This report covers a search for the biaxial strain in the (0001) plane that gives NaNbO3 (R3m) a density of 4.30 g/cm³ within 0.01 g/cm³, based on PBE calculations in ABINIT 10.8.3. Only -1.5, -0.75, 0, +0.75 and +1.5 % are available as settings for the runs.

Run 1 at 0 %: 4.27 g/cm³. The result so far is too low, and stretching a crystal usually lowers its density. On that basis the search continues with −0.75 %, which returns 4.30 g/cm³. This is within tolerance of the target, and the search ends.